We want the share of Al replaced by Ga that brings the maximum zone-centre vibration frequency of Al2SbAs (P-4m2) to 330.5 cm⁻¹, to within 2.0 cm⁻¹. Calculations with PET-OMat-S in UPET 0.3.1 are used to find it. Calculations are available only at the following settings: 0, 25, 50, 75 and 100 %.

Our first setting is 0 %. The result is 348.2 cm⁻¹. With the first result too high and the first setting already at the edge of the range, there is only one direction left to search. Running 50 % next gives 330.3 cm⁻¹. That is close enough to 330.5 cm⁻¹ to fall within the tolerance, and the search stops after two runs. An interpolation between the runs puts the exact value of 330.5 cm⁻¹ at about 49.4 %.